Sought: a crystal among 9 films with (100) faces whose ionisation energy is 3.210 eV, within 0.100 eV. The ionisation energy is obtained with PBE in Quantum ESPRESSO 7.5, for one candidate at a time. Values of the band gap from earlier calculations are given below for all candidates.

```
candidate       crystal structure              film  band gap (eV)
Na2Ag2TeO(100)               Cmm2            16.3 Å            1.6
HgWTeO6(100)              P-42_1m             8.0 Å            2.2
Pb5Te2Se3(100)               C2/m             6.5 Å            0.4
BaBrCl(100)                P4/nmm             9.9 Å            4.7
YTeF(100)                  P4/nmm             6.1 Å            1.3
Rb2S3(100)                 Cmc2_1            11.3 Å            1.4
SrZnPF(100)                P4/nmm             8.1 Å            1.3
Si4Ge(100)                   C2/m  11.3 Å, H-capped            1.1
Sc5AlN6(100)                 C2/m            14.1 Å            0.2
```

A trend known from earlier results for films with (100) faces was used: a larger band gap mostly goes with a higher ionisation energy.

First, Na2Ag2TeO(100) is calculated, giving an ionisation energy of 4.220 eV. With the result too high, Pb5Te2Se3(100) is taken next, as its band gap of 0.4 eV is smaller. It gives 4.548 eV. Against expectation, Pb5Te2Se3(100) gives a value further from the target. The band gap thus does not account for everything, and further candidates are calculated. Since the value is too high, a candidate with a smaller band gap is chosen. Sc5AlN6(100) (0.2 eV) gives 3.167 eV. The target of 3.210 eV is matched within the tolerance by this crystal, and the search was closed after three runs.